# Identifying a crystal with the required band gap among crystals of two elements

This section describes a search among 10 crystals of two elements for one whose band gap equals 1.75 eV, within 0.09 eV. Each candidate is calculated individually with PBE+D3(BJ) in VASP. The formation energy of each candidate is known from earlier calculations and is listed below.

| candidate | structure | formation energy (eV/atom) |
|---|---|---|
| NaI | Cmmm | -1.397 |
| VSe2 | CdI2 type | -0.687 |
| TaTe2 | P6_3mc | -0.323 |
| Te3Cl2 | P2_1/c | -0.349 |
| AlAs | wurtzite | -0.411 |
| BiI3 | R-3 | -0.787 |
| As2S3 | C2/m | -0.201 |
| InTe | P6_3/mmc | -0.265 |
| CdTe5 | Pmna | 0.077 |
| BP | Fmm2 | 0.025 |

In earlier results for crystals of two elements, those with a higher formation energy have mostly shown a smaller band gap. The search makes use of this relation when selecting candidates. The first calculation is carried out for BiI3 and yields a band gap of 2.36 eV. This is too high, so a crystal with a higher formation energy is chosen next: AlAs, with a formation energy of -0.411 eV/atom. It gives 1.71 eV. This crystal is therefore the one sought, and the search ends after two runs.